Which of 10 crystals that contain barium has a refractive index of 1.73, to within 0.02? To answer this, candidates are calculated one after another with PBE, using the unnamed plane-wave code.

The candidates and their band gaps, as known from earlier calculations, are summarised below.

```json
[
  {"candidate": "BaF2", "structure": "fluorite", "band gap (eV)": 6.7},
  {"candidate": "Ba2IBrF2", "structure": "P2_1/m", "band gap (eV)": 4.2},
  {"candidate": "Ba2CaTeO6", "structure": "I4/m", "band gap (eV)": 3.1},
  {"candidate": "BaS", "structure": "rock salt", "band gap (eV)": 2.2},
  {"candidate": "Ba2IBrF2", "structure": "P4mm", "band gap (eV)": 4.4},
  {"candidate": "Ba2ZnMoO6", "structure": "Fm-3m", "band gap (eV)": 2.3},
  {"candidate": "Ba2CaMoO6", "structure": "I4/m", "band gap (eV)": 2.2},
  {"candidate": "BaLiF3", "structure": "cubic perovskite", "band gap (eV)": 6.7},
  {"candidate": "BaBrF", "structure": "P4/nmm", "band gap (eV)": 4.9},
  {"candidate": "BaCa3Cl4F4", "structure": "I4mm", "band gap (eV)": 5.6}
]
```

Earlier results for crystals that contain barium show that those with a larger band gap mostly have a lower refractive index, and this guides the choice of candidates.

1. The first candidate is BaBrF, whose refractive index comes out as 1.79.
2. Since the value exceeds the target, the next candidate was chosen with a larger band gap. This is BaCa3Cl4F4, at 5.6 eV, and the result was 1.73.

This crystal meets the requirement, and the search is accordingly closed.